# Searching films with (100) faces that contain nitrogen for a target minimum direct gap

Which of 12 films with (100) faces that contain nitrogen has a minimum direct gap of 0.82 eV, within 0.06 eV? The minimum direct gap is calculated with PBE in VASP, one candidate at a time.

The mean nearest-neighbour distance of every candidate is already known from earlier calculations. The table lists these values.

```json
[
  {"candidate": "AlGa2P2N(100)", "crystal structure": "Imm2", "film": "3.6 Å", "mean nearest-neighbour distance (Å)": 2.09},
  {"candidate": "Sc5InN6(100)", "crystal structure": "C2/m", "film": "9.6 Å", "mean nearest-neighbour distance (Å)": 2.14},
  {"candidate": "Al5AsP3N(100)", "crystal structure": "–", "film": "8 Å, N at the surface", "mean nearest-neighbour distance (Å)": 2.20},
  {"candidate": "YAlGaN3(100)", "crystal structure": "P2_1", "film": "15.3 Å", "mean nearest-neighbour distance (Å)": 1.95},
  {"candidate": "GaAlN2(100)", "crystal structure": "Pca2_1", "film": "11.0 Å", "mean nearest-neighbour distance (Å)": 1.86},
  {"candidate": "Sc5GaN6(100)", "crystal structure": "C2/m", "film": "20.3 Å", "mean nearest-neighbour distance (Å)": 2.20},
  {"candidate": "AlB2N3(100)", "crystal structure": "Imm2", "film": "4.1 Å", "mean nearest-neighbour distance (Å)": 1.55},
  {"candidate": "AlIn2N3(100)", "crystal structure": "Cmc2_1", "film": "10.3 Å", "mean nearest-neighbour distance (Å)": 1.98},
  {"candidate": "Y2Si3N4O3(100)", "crystal structure": "P-42_1m", "film": "11.5 Å", "mean nearest-neighbour distance (Å)": 1.76},
  {"candidate": "Li2CN2(100)", "crystal structure": "I4/mmm", "film": "7.4 Å", "mean nearest-neighbour distance (Å)": 1.55},
  {"candidate": "Si2GeN4(100)", "crystal structure": "P2_1/m", "film": "13.5 Å", "mean nearest-neighbour distance (Å)": 1.74},
  {"candidate": "Al2GaInN4(100)", "crystal structure": "I-4", "film": "9.2 Å", "mean nearest-neighbour distance (Å)": 1.88}
]
```

Earlier results for films with (100) faces that contain nitrogen show that those with a larger mean nearest-neighbour distance mostly have a smaller minimum direct gap. This guides the choice of the next candidate.

1. The calculation for AlGa2P2N(100), the first candidate, gives 1.09 eV.
2. Above the target: the next choice is Sc5InN6(100), with a larger mean nearest-neighbour distance of 2.14 Å, giving 0.86 eV.

That meets the tolerance. The search ends here after two runs.